The aim here is to find the biaxial strain in the (001) plane that gives PbTiO3 (P4mm) a minimum direct gap of 3.60 eV, within 0.10 eV. I ran the calculations with r2SCANh in VASP. The geometries were relaxed with PBEsol in a separate step before I ran these calculations. The available settings are -3, 0, +1.5 and +3 %. No runs are possible between or beyond these values.

The first run, at 0 %, gave 3.37 eV. The value is too low, and one run alone does not show the direction. A second run at +3 % gave 2.82 eV. Wrong direction. On the other side, at -3 %, I got 3.86 eV. This search ended without a match. -3 % and 0 % are next to each other among the available settings, and their results enclose 3.60 eV, yet both fall outside the tolerance. I record 0 % as the closest, with 3.37 eV. Interpolating linearly between them puts the target at about -1.4 %.